**Locating the share of O replaced by N that yields the required gap between filled and empty levels in SiO2 (I4_1/amd)**

At which share of O replaced by N does the gap between filled and empty levels of SiO2 (I4_1/amd) come to 1.6 eV, within 0.2 eV? Calculations with PBE+D4, run in CP2K 2026.2, are used to find out. Structural relaxation was carried out separately, with PBE, before these values were calculated. Results can only be obtained for 0, 5, 12.5 and 25 %.

The first run, at 12.5 %, gives 0.9 eV. As the result is too low and the direction is not yet known, a further run is made at 0 %. This gives 5.5 eV.

The results at 0 % and 12.5 % bracket the target. A run at 5 %, which lies between them, gives 1.5 eV. This meets the target within the tolerance, so the search is complete after three runs. An interpolation between the runs puts the point of exactly 1.6 eV at roughly 4.88 %.